My aim is a crystal among 14 crystals that contain ruthenium with a density of states near the Fermi level of 0.31 states/eV per atom, give or take 0.03 states/eV per atom. I run HSE06 calculations in the unnamed plane-wave code for one candidate after another. I did not relax the structures in this step. They come from an earlier relaxation with r2SCAN. For every candidate I already have the mean atomic mass, given in this table.

| candidate | mean atomic mass (u) |
|---|---|
| PdRu (P4/nmm) | 104 |
| TaRu3 (Cu3Au type) | 121 |
| Al3CuRu2 (Cmmm) | 58 |
| RuO2 (rutile) | 44 |
| TiTaRu2 (Heusler) | 108 |
| HfTaNbRu3 (P4mm) | 126 |
| HfNbRu2N4 (P3m1) | 66 |
| Al2CoRu (Heusler) | 53 |
| Pt3Ru2 (R-3m) | 157 |
| Al3PtRu2 (P4/mmm) | 80 |
| Ti5Ru4W (P4/mmm) | 83 |
| Al2RhRu (Heusler) | 64 |
| Ru3Si2 (P-3m1) | 72 |
| PtRu2 (P-62m) | 132 |

To choose the next candidate, I relied on earlier results for crystals that contain ruthenium: in these, a higher mean atomic mass mostly comes with a higher density of states near the Fermi level.

The first calculation, for Pt3Ru2, gives 0.83 states/eV per atom. The value is above the target. I therefore chose PdRu, with its lower mean atomic mass of 104 u, and got 0.79 states/eV per atom. Above target, so the next candidate is Al2CoRu, with a lower mean atomic mass of 53 u. It gives 0.23 states/eV per atom. Drawing a straight line through the two latest results suggests a mean atomic mass of roughly 60 u. The closest remaining crystal is Al3CuRu2, at 58 u, which yields 0.22 states/eV per atom. For Al3CuRu2 the value moved the wrong way, contrary to what the rule of thumb suggests. So the mean atomic mass does not decide everything, and I carry on. Since the result is too low, I moved to HfNbRu2N4, whose mean atomic mass is higher at 66 u. The result is 0.32 states/eV per atom. I therefore ended the search here, since this is the crystal I set out to find.